The question is which biaxial strain in the (100) plane gives FeCoNi (I4mm) an in-plane stress of −6.274 GPa, allowing a deviation of 0.600 GPa. I answer it with LAMMPS 22 Jul 2025, at the EAM level. Only the settings -2, -1, +1 and +2 % are open to calculation.

Beginning with +1 %, I get 2.755 GPa. Because more stretching needs more tensile stress, a value that is too high tells me which side to search. I choose −1 % and obtain −2.899 GPa. A linear estimate from the last two runs puts the target near −2.2 %. I run at −2 %, the closest available setting, and get −5.889 GPa. This meets the target of −6.274 GPa within the tolerance, so no further run is needed.